The aim here is to find the biaxial strain in the (001) plane that gives Na2CO3 (C2/m) a mean nearest-neighbour distance of 1.687 Å, within 0.001 Å. All runs use PBE, in VASP 6.6.1. Runs are available only at -1.5, -0.75, 0, +0.75 and +1.5 %.

Starting at 0 %, the value is 1.692 Å.

The next run uses -1.5 % and gives 1.681 Å. This choice follows from the last result, which was too high, and from the fact that stretching a crystal usually moves its atoms apart.

A straight line through the last two runs reaches the target at about -0.68 %. The nearest setting available is -0.75 %. It gives 1.687 Å.

With this, the target is reached. Three runs were needed in total.